At which strain along [100] under uniaxial stress does the volume per atom of Si2GeSn2 (Imm2) come to 25.19 Å³, within 0.02 Å³? This was determined from LDA calculations performed in CP2K 2026.2. Runs are available at -1.2, 0, +1.2 and +2.4 % and at no other settings.

At 0 %, the initial run gave a value of 24.86 Å³. The next setting, +2.4 %, was selected on physical grounds: the value so far was too low, and stretching a crystal usually gives it more volume. This run gave 25.19 Å³. The result is within the tolerance, and no further runs were needed. In total the search took two runs.